### Finding the share of Cl replaced by Br at which TiCl4 (C2/c) reaches a target lattice parameter c

To answer at which share of Cl replaced by Br the lattice parameter c of TiCl4 (C2/c) reaches 6.3124 Å within 0.0200 Å, runs with r2SCAN+D3(BJ) in VASP are carried out. Within this work, runs are possible at 0, 25, 50, 75 and 100 % and at no other settings.

First, 25 % is tried, giving 6.0399 Å. The value is too low. Which way to move is not yet known from one run, so 75 % is tried next and gives 6.1659 Å. Moving on in the same direction, the next run is at 100 % and gives 6.3195 Å. Here the tolerance is met, and the search stops after three runs in total. An interpolation between the runs puts exactly 6.3124 Å at about 98.8 %.